### How I found the biaxial strain in the (001) plane for a chosen strain normal to the plane in C (diamond)

I wanted to find the biaxial strain in the (001) plane at which C (diamond) has a strain normal to the plane of 0.65 %, give or take 0.06 %, and used PBEsol in Quantum ESPRESSO 7.5 to get there. Keep in mind that I can only compute at -2.4, -1.2, +1.2 and +2.4 %.

I started at +2.4 % and got -0.61 %.

The result so far is too low, and a crystal that is stretched in a plane usually gets thinner across it. That points to -1.2 %, and the run there gave 0.32 %.

From a linear estimate on the last two runs, the target should be at about -2.5 %. I went with -2.4 %, the nearest option, and it gives 0.64 %.

This is close enough to 0.65 %, so no further runs were needed.